For BaSi2 (CdI2 type), the biaxial strain in the (11-20) plane is sought at which the in-plane stress equals -1.732 GPa to within 0.200 GPa. The runs use r2SCAN in GPAW. Calculations can be done at -1.5, -0.75, +0.75 and +1.5 % and at no other setting.

At +1.5 %, the first run gives 1.609 GPa. It is known that more stretching needs more tensile stress. With the current value too high, the search continues at -0.75 %, which yields -0.823 GPa. The last two runs, joined by a straight line, point to about -1.59 %. At -1.5 %, the nearest setting available, the result is -1.739 GPa. The result lies close enough to -1.732 GPa, so the search stops after three runs.

The table below lists every run described above, in the order in which it was made.

```
strain (%)  in-plane stress (GPa)
1.5                         1.609
-0.75                      -0.823
-1.5                       -1.739
```